# Searching crystals of space group R3m that contain phosphorus for a chosen lattice parameter a

Among 10 crystals of space group R3m that contain phosphorus, we look for a lattice parameter a of 3.850 Å, within 0.020 Å. Calculations with PBE+D3(BJ) in CP2K handle one candidate at a time.

Before any calculation, the mean atomic mass of every candidate is at hand:

```json
[
  {"candidate": "Ga5Sb3AsP", "mean atomic mass (u)": 82.0},
  {"candidate": "GaInSbP", "mean atomic mass (u)": 84.3},
  {"candidate": "Al4AsP3", "mean atomic mass (u)": 34.5},
  {"candidate": "Ga3SbP4", "mean atomic mass (u)": 56.9},
  {"candidate": "Al3Ga2As4P", "mean atomic mass (u)": 55.1},
  {"candidate": "In5Sb2As2P", "mean atomic mass (u)": 99.8},
  {"candidate": "GaAlP2", "mean atomic mass (u)": 39.7},
  {"candidate": "Ga2In3As4P", "mean atomic mass (u)": 81.5},
  {"candidate": "In5SbAs2P2", "mean atomic mass (u)": 90.8},
  {"candidate": "GeSnP2", "mean atomic mass (u)": 63.3}
]
```

For crystals of space group R3m that contain phosphorus, the mean atomic mass and the lattice parameter a tend to rise together. Earlier results show that a higher mean atomic mass mostly means a larger lattice parameter a. The search follows that hint.

First up is In5SbAs2P2, with a result of 4.332 Å. The result is too high. The next pick is GaAlP2, with a lower mean atomic mass of 39.7 u. It returns 3.858 Å. The result falls within the tolerance. This is the crystal the search set out to find.